We calculate the volume per atom of HfMoCN (P3m1) with MACE-MPA-0 in MACE at several values of the biaxial strain in the (0001) plane, and stop when it reaches 11.094 Å³ within 0.030 Å³. We restrict the search to -3.6, -2.4, -1.2 and 0 %, since the setup allows runs at these settings only.

Our first run uses 0 % and returns 11.469 Å³. The current value is too high, and stretching a crystal usually gives it more volume. The next run therefore uses −1.2 % and returns 11.278 Å³. A linear estimate from the last two runs puts the target near −2.4 %. We run the nearest available setting, −2.4 %, and get 11.094 Å³. This lies within the tolerance, and the search closes after three runs.